At which biaxial strain in the (0001) plane does the density of Mg2AsCl (P3m1) come to 2.95 g/cm³, within a tolerance of 0.01 g/cm³? This is established through calculations with MACE-MPA-0+D3(BJ) using MACE 0.3.16. Results can be obtained at -2.4, -1.2, 0, +1.2 and +2.4 %, and at no other settings.

The starting point is 0 %, which gives 2.90 g/cm³. It is known that stretching a crystal usually lowers its density. As the value at this stage is too low, the search proceeds to -2.4 %, which gives 3.00 g/cm³. The last two runs, joined by a straight line, indicate the target at roughly -1.2 %. The closest setting that can be used is -1.2 %, where the result is 2.95 g/cm³. This value lies within the tolerance, and the search concludes.